The task is to find the pressure at which K2Sr8Si3S5 (Fmm2) has a lattice parameter b of 16.09 Å. A result within 0.03 Å counts. We use PBE in VASP. Runs are possible at 0, 0.5, 1 and 1.5 GPa, and at no other setting.

We begin with a run at 1 GPa. It returns 15.88 Å. So far the value is too low. Since pressure usually shortens the lattice parameters, the search moves to 0.5 GPa. That run gives 16.02 Å. That step helped, but not enough. We take the next one in the same direction, to 0 GPa. It returns 16.17 Å. Here we must stop. The results for 0 GPa and 0.5 GPa bracket the target of 16.09 Å. Yet both miss the tolerance, and there is no setting between them. We report 0.5 GPa as the closest, with 16.02 Å. Linear interpolation puts the target near 0.27 GPa.